Calculations with r2SCAN in GPAW 26.7.0 were used to determine at which pressure the volume per atom of HfSnSO2 (P4/mmm) comes to 16.49 Å³, within 0.04 Å³. Runs are available at 0, 2, 4 and 6 GPa and at no other settings, which means the setting in question can only be one of these.

At 0 GPa, the first value obtained is 17.26 Å³. It is known that pressure lowers the volume per atom. With the current value too high, this pointed the search toward 2 GPa, and the run there gave 16.98 Å³. A linear estimate from the last two results places the target near 5.5 GPa. The closest setting available is 6 GPa, where the value is 16.51 Å³. This lies within the tolerance, so the search ends here after three runs.